Which of 10 crystals that contain manganese has a volume per atom of 20.68 Å³, within 0.30 Å³? Candidates are calculated one after another with PBE+U, run in VASP.

Known in advance for all candidates is the mean atomic mass, given in the following table.

```
candidate    structure  mean atomic mass (u)
MnCr2Se2O10       C2/m                  31.8
MnCuOF3           P2_1                  31.9
CsMnFeF6          Imma                  39.7
BaMnP2O7           P-1                  33.3
EuMn2Zn10         Cmcm                  70.4
MnTl2F4         P4_122                  77.1
LiMn2AsO6         Cmm2                  28.8
Eu2Mn3Cu9P7         Pm                  59.9
Gd3Mn2Ge3         Cmcm                  99.9
MnPb2B2O6       P2_1/c                  53.4
```

Previous results for crystals that contain manganese indicate that a higher mean atomic mass mostly comes with a larger volume per atom. Candidates were chosen with this in mind.

The first candidate is BaMnP2O7, with a volume per atom of 13.91 Å³. Since the last value falls short of the target, a candidate with a higher mean atomic mass is chosen. MnTl2F4 (77.1 u) gives 20.70 Å³. This crystal is the one sought, and the search ends.